This search varies the pressure for GaAlAs2 (R3m). The target is a volume per atom of 22.50 Å³, give or take 0.03 Å³. The calculations use r2SCAN in VASP. Runs are possible only at 0, 0.5, 1, 1.5 and 2 GPa.

A run at 0 GPa comes first. It gives 22.82 Å³. The current value is too high. The next setting follows from physics, because pressure lowers the volume per atom. We choose 1 GPa. It yields 22.52 Å³. This is close enough to the target of 22.50 Å³. The search is complete.